GFN1-xTB calculations in tblite locate the biaxial strain in the (010) plane that gives Ti3CN2 (Immm) a volume per atom of 9.141 Å³, within 0.030 Å³. We can run calculations only at -2.4, -1.2, 0, +1.2 and +2.4 %.

The first run, at 0 %, gives 9.418 Å³.

The current result is too high, and stretching a crystal usually gives it more volume. The search therefore tries −2.4 % next and obtains 9.161 Å³. That meets the target of 9.141 Å³ within the tolerance, and the search stops.